## Which biaxial strain in the (10-10) plane gives ZrMoN2 (P-6m2) the wanted volume per atom

Calculations with SevenNet-0 in SevenNet serve to determine the biaxial strain in the (10-10) plane at which ZrMoN2 (P-6m2) reaches a volume per atom of 10.96 Å³, within 0.01 Å³. Calculations can be carried out only at the following settings: -2, -1, 0, +1 and +2 %.

The search starts at 0 %, which gives 10.80 Å³.
At this stage the value is too low. Given that stretching a crystal usually gives it more volume, +1 % is the setting to try next, and it gives 10.87 Å³.
Using a straight line through the last two runs, the estimate is about +2.3 %. The nearest setting, +2 %, yields 10.96 Å³.
The search is complete, since this value is within the tolerance.